# Finding the pressure that gives MgAlGaO4 (R3m) the wanted minimum direct gap

The question here is what pressure brings the minimum direct gap of MgAlGaO4 (R3m) to 3.058 eV, to within 0.020 eV. Calculations with PBEsol in VASP answer it. The settings we could run are 0, 3, 6 and 9 GPa. Nothing in between was computed.

First run at 0 GPa: 2.928 eV. First run: an extreme setting, and the value is too low. There is nothing further out in that direction, so the search moves the other way. 3 GPa gives 3.045 eV. That meets the target of 3.058 eV within the tolerance. The search is finished.